At which biaxial strain in the (0001) plane does the minimum direct gap of AlGa2N3 (R3) come to 2.48 eV? We accept results within 0.02 eV. The calculations use PBE in VASP 6.6.1. Only the following settings are possible for the runs: -1.2, 0, +1.2 and +2.4 %.

The first result, at 0 %, is 2.41 eV. This is below the target. We cannot yet tell which way to move. A second run at -1.2 % gives 2.47 eV. So the target of 2.48 eV is met within the tolerance. It took two runs.